**Locating a crystal with a given maximum atomic spin moment among crystals of space group Cmmm that contain silver**

Using PBEsol in VASP 6.6.1, we calculate the maximum atomic spin moment of 12 crystals of space group Cmmm that contain silver one at a time until one comes to 1.82 μB, within 0.20 μB.

From earlier calculations, the candidates have these values of volume per atom:

```
candidate,volume per atom (Å³)
Ag3Ru,15.9
EuCd2Ag3,21.5
FeAg,14.3
EuAg3Hg2,21.9
Mn3Zn2Ag,13.8
MnAg3,16.2
Mn3Zn4Ag,13.5
EuAg3Au2,20.2
Fe2CoAg,12.5
EuAg4Au,20.3
Ni3Ag,12.0
Li2EuAg3,19.5
```

The choice is guided by what earlier results show for crystals of space group Cmmm that contain silver, namely that a larger volume per atom mostly comes with a larger maximum atomic spin moment.

The search begins with Li2EuAg3, which gives 6.59 μB. The result lies above the target. We therefore move to Fe2CoAg, with a smaller volume per atom of 12.5 Å³, and obtain 2.73 μB. To bring the value down, we pick Ni3Ag, whose volume per atom of 12.0 Å³ is smaller. This yields 0.54 μB. There is no match, then. According to both the search rule and the results in hand, the crystal we want ought to have a volume per atom somewhere between 12.0 Å³ and 12.5 Å³. None of the untried candidates lies between those values. Of everything computed, Fe2CoAg came closest, at 2.73 μB.